The aim is to find the biaxial strain in the (0001) plane at which the density of LuInPd (P-62m) reaches 10.712 g/cm³, within 0.008 g/cm³. This is determined by calculations with PET-MAD-S 1.6 in UPET. Runs are restricted to the settings -2, -1, 0, +1 and +2 %.

The initial run is made at 0 % and gives 10.632 g/cm³. At this stage the result was too low. It is known that stretching a crystal usually lowers its density. Accordingly, the search moved to −1 %, where the calculated value was 10.667 g/cm³.

The straight line through the two most recent points crosses the target at about −2.3 %. A run at −2 %, the nearest available setting, gives 10.714 g/cm³. This satisfies the tolerance. In total the search comprised three runs.

In order of execution, the runs were as follows.

```
strain (%),density (g/cm³)
0,10.632
-1,10.667
-2,10.714
```